Which of these 14 crystals of three elements has a maximum atomic spin moment of 0.443 μB? We accept anything within 0.100 μB and check candidates one by one with PBEsol calculations in Quantum ESPRESSO 7.5.

Here is the mean nearest-neighbour distance for each candidate, known from earlier calculations:

```
candidate	mean nearest-neighbour distance (Å)
Co2NiRu3 (P-3m1)	2.4088
Na6MnCl8 (Fm-3m)	2.6656
CaCo4O8 (R-3m)	1.9074
LiCu2F4 (spinel)	1.9667
CoNiRu2 (P-6m2)	2.5132
Y3FeCu (P6_3/m)	2.7912
Sc2MnSe4 (spinel)	2.5348
Mn2AsP (Pmn2_1)	2.2853
In2NiO4 (I4/mmm)	1.9620
Sc3FeC4 (Immm)	1.8587
Al3Co2Ni2 (R-3m)	2.4545
Ta2CrC2 (R-3m)	2.1122
TiGa3O6 (R3)	1.9432
LaMn2Ge2 (I4/mmm)	2.5566
```

To choose the next candidate, we lean on earlier results for crystals of three elements, which show that those with a larger mean nearest-neighbour distance mostly have a larger maximum atomic spin moment. Starting with LaMn2Ge2, the maximum atomic spin moment is 1.991 μB. The result exceeds the target, so a smaller mean nearest-neighbour distance is needed. Mn2AsP has 2.2853 Å and gives 1.526 μB. Too high. LiCu2F4, whose mean nearest-neighbour distance is 1.9667 Å, is smaller in mean nearest-neighbour distance and gives 0.424 μB. This result is close enough to 0.443 μB, which makes it the crystal we were after.